Target: a mean nearest-neighbour distance of 2.600 Å within 0.001 Å for Al2CuAgTe4 (P1). Variable: biaxial strain in the (001) plane. Calculations: HSE06, VASP. Runs can be made only at 0, +1, +2 and +3 %.

The first run is at +2 % and gives 2.617 Å. Result so far: too high. Known relation: stretching a crystal usually moves its atoms apart. Next setting accordingly: 0 %. Value: 2.600 Å. The target is 2.600 Å, and this result is within the tolerance. Total: two runs.